The question is at which biaxial strain in the (0001) plane the minimum direct gap of Se (P3_121) comes to 0.78 eV, within 0.02 eV. It was answered by calculations with AM05 using Elk 10.4.9. The geometries were taken from an earlier relaxation with PBE+D3(BJ). Only the values -1.5, 0, +1.5 and +3 % can be sampled in the calculations.

At +1.5 %, the first calculation yielded 0.63 eV.

As the value was too low and the direction of change was not yet known, a second run was made at -1.5 %. It gave 0.31 eV.

A straight line through the last two runs reaches the target at about +2.9 %. The nearest available setting, +3 %, gave 0.79 eV.

This lies within the tolerance, and the search was ended after three runs.